The aim here is to find the strain along [0001] under uniaxial stress at which TaGe2 (P6_222) has a mean nearest-neighbour distance of 2.7236 Å, to within 0.0040 Å, using optB88-vdW in SIESTA. The calculations are limited to a fixed set of settings, namely -1.5, 0, +1.5 and +3 %.

At 0 %, the starting point, the result is 2.6963 Å. It is well established that stretching a crystal usually moves its atoms apart. With the current value too low, the sensible next choice is +1.5 %, and it yields 2.7242 Å. The result falls within the tolerance, which completes the search in two runs.